The question is at which biaxial strain in the (0001) plane the in-plane stress of Bi3TeSe2 (P-3m1) comes to -0.99 GPa, within 0.20 GPa. It was answered by calculations with PBE+D3(BJ) using GPAW. Runs are restricted to the settings -3, -1.5, +1.5 and +3 %.

Initially, a value of -2.31 GPa was obtained at -3 %.

Because more stretching needs more tensile stress, a value that is too low indicates on which side the next setting should lie. Accordingly, -1.5 % was tried, with a result of -1.12 GPa. With this, the target was reached to within the tolerance after two runs in total.